This report tracks a search: we vary the share of Hg replaced by Zn for Mg2Hg2Te3Se (Pmm2) until its lattice parameter c reaches 6.281 Å within 0.004 Å, calculating with PBE in VASP. We restrict the search to 0, 25, 50, 75 and 100 %, since the setup allows runs at these settings only.

The first run, at 100 %, gives 6.246 Å. At the outermost setting the first run gives a value that is too low. The remaining candidates all lie on one side, and the next run, with 75 %, gives 6.273 Å.

The direction is right and the step too small. We go on to 50 % and get 6.291 Å. Neither 50 % nor 75 % reaches the tolerance, although 6.281 Å lies between their results. The search therefore stops with 75 % as the nearest setting, giving 6.273 Å, and estimates by a straight line that the target falls at about 64 %.